Calculations with Stillinger-Weber in LAMMPS are used to find the share of S replaced by Se at which the longitudinal speed of sound of Cd2HgS3 (P3m1) equals 3.82 km/s to within 0.04 km/s. Within this work, runs are possible at 0, 16.7, 66.7, 83.3 and 100 % and at no other settings.

Starting at 100 %, the calculation gives 3.66 km/s.

Because the opening run already used the outermost setting and came out too low, the search could move in one direction only. The next run used 66.7 %, with the result 3.85 km/s.

Since this result is close enough to the target of 3.82 km/s, the search ends.